Screening crystals of four elements for a crystal with a given bulk modulus

Suppose we need a crystal with a bulk modulus of 74.03 GPa, within 5.00 GPa, from a set of 14 crystals of four elements. Calculations with HSE06 in VASP are done for one candidate after another.

For each candidate the formation energy is already known from earlier calculations. These values are collected below.

```
candidate    structure  formation energy (eV/atom)
Ga4Si2SeS          I-4                     -0.3105
Ga2CuAgO4        P-6m2                     -1.3901
Al4CSN2          I-42m                     -0.9663
AlCd2AgS4        I-42m                     -0.8224
CaMg2AsP          P3m1                     -1.0744
MgZrInIr         F-43m                     -0.6435
Ba2ZrTiO6        Fm-3m                     -3.3794
AlCdPS             R3m                     -0.7388
MgGeSbAs    I2_12_12_1                     -0.2226
InCdPS             R3m                     -0.5254
Al2GaAg3S6        P31m                     -0.6970
Ga2CdSiAs4       I-42m                     -0.3297
Al2CuAgO4        P-6m2                     -2.1488
Sr2NbAlO6        Fm-3m                     -3.1542
```

The choice is guided by a trend seen in earlier results for crystals of four elements: a higher formation energy mostly comes with a lower bulk modulus.

The search opens with Al2GaAg3S6, whose bulk modulus is 79.37 GPa. Being above the target, this points to a higher formation energy, so we try MgZrInIr at -0.6435 eV/atom. It yields 144.43 GPa. Contrary to the rule of thumb, MgZrInIr takes us further from the target. The formation energy alone does not decide the outcome. Being above the target, this points to a higher formation energy, so we try MgGeSbAs at -0.2226 eV/atom. It yields 51.32 GPa. A straight line through the last two results puts the target at a formation energy of about -0.3253 eV/atom. Of the remaining candidates, Ga2CdSiAs4 comes nearest with -0.3297 eV/atom, and it gives 70.54 GPa. The result agrees with 74.03 GPa within the tolerance, so this is the crystal that was sought.